Finding a crystal with a set minimum direct gap among crystals that contain zinc

The question for this entry: which of 12 crystals that contain zinc has a minimum direct gap of 1.491 eV, within 0.100 eV? We calculate the minimum direct gap with HSE06 in the unnamed code, one candidate at a time.

For every candidate we already know the mean atomic mass. It is listed below.

| candidate | structure | mean atomic mass (u) |
|---|---|---|
| Sr2ZnBiP | P2_1/m | 96 |
| Ba2ZnAsN | P2_1/m | 86 |
| ZnAg2SnS4 | I-4 | 66 |
| Zn2SeS | P-4m2 | 60 |
| HfZnN2 | P3m1 | 68 |
| ZnInCuSe3 | Cm | 80 |
| ZnS | rock salt | 49 |
| SrZn2O3 | Cmmm | 44 |
| ZnGeO3 | Pnma | 37 |
| Mg2ZnCdSe4 | I-42m | 68 |
| Zn2GaPN4 | I-4 | 36 |
| ZnGeP2 | I-42d | 50 |

For crystals that contain zinc, earlier results show a minimum direct gap that is mostly smaller where the mean atomic mass is higher. We let this guide which candidate to try. First up is SrZn2O3, with a result of 2.773 eV. Too high. The next candidate is ZnAg2SnS4, with a higher mean atomic mass of 66 u, and it gives 1.689 eV. Above target, so we go to HfZnN2, whose mean atomic mass is higher at 68 u. Result: 3.682 eV. The value for HfZnN2 moved the wrong way, which shows that the mean atomic mass is not the whole story. We keep going. To bring the value down we choose a higher mean atomic mass: Sr2ZnBiP has 96 u and gives 0.782 eV. A linear estimate from the last two results points to a mean atomic mass of about 89 u. The closest remaining candidate is Ba2ZnAsN, at 86 u. It gives 1.423 eV. That is close enough to 1.491 eV, and this crystal is the one we were after.